Calculations with vdW-DF-C09 in SIESTA 5.4.2 serve to establish the biaxial strain in the (001) plane at which InP (zinc blende) attains a band gap of 0.519 eV, within 0.005 eV. The available runs are restricted to the settings -1.5, -0.75, 0, +0.75 and +1.5 %.

The search starts at 0 %, where the result is 0.508 eV.

The value is too low, but one run alone does not indicate the direction of change, so a second run follows at -0.75 %, giving 0.522 eV. With this result the target of 0.519 eV is met within the tolerance, and the search ends.